## Adjusting the share of Ta replaced by Nb to set the lattice parameter a of Ta5VN6 (P-6)

Using BLYP in SIESTA, we look for the share of Ta replaced by Nb that gives Ta5VN6 (P-6) a lattice parameter a of 5.267 Å, within 0.001 Å. For this question the available settings are 0, 20, 60, 80 and 100 %, and the answer must be drawn from among them.

At 100 %, the starting point, the result is 5.284 Å. A value that is too high at the very edge of the range leaves only one side to search. Of the settings on that side, 80 % comes next. It gives 5.282 Å. The last step went the right way but not far enough, so the next run is made further on, at 20 %. It gives 5.270 Å. Drawing a straight line through the last two results, we expect the target at about 5 %. The closest setting we can use is 0 %. It gives 5.267 Å. The target of 5.267 Å is thus met within the tolerance, and the search ends.